## Finding the strain along [010] under uniaxial stress that gives Ge4S3O (Pm) a chosen mean nearest-neighbour distance

For Ge4S3O (Pm), we look for the strain along [010] under uniaxial stress that gives a mean nearest-neighbour distance of 2.2619 Å, accepting a deviation of 0.0006 Å. The runs are done with VASP at the rev-vdW-DF2 level. The runs can only be carried out at the following settings: -2.4, -1.6, -0.8 and 0 %.

We begin with 0 %, which yields 2.2657 Å. Known from physics: stretching a crystal usually moves its atoms apart. With the current value too high, the search moves to −1.6 % and obtains 2.2580 Å. A straight line through the two latest points gives about −0.79 %. We run the nearest available setting, −0.8 %, and get 2.2618 Å. The result is within the tolerance, which completes the search. In total we made three runs.

The table below lists every run described above, in the order in which it was made.

| strain (%) | mean nearest-neighbour distance (Å) |
|---|---|
| 0 | 2.2657 |
| −1.6 | 2.2580 |
| −0.8 | 2.2618 |